**Target in-plane stress of AlGaO3 (R3c): determination of the biaxial strain in the (0001) plane**

Calculations with PET-MAD-S 1.6 in UPET determine the biaxial strain in the (0001) plane at which the in-plane stress of AlGaO3 (R3c) comes to 5.32 GPa, within 0.50 GPa. The choice of setting is restricted to -1, -0.5, +0.5 and +1 %.

The first run, at +0.5 %, gives 2.69 GPa.

The current value is too low. It is known that more stretching needs more tensile stress, so the search moves to +1 % and obtains 5.23 GPa.

This meets the target within the tolerance, and no further runs are needed.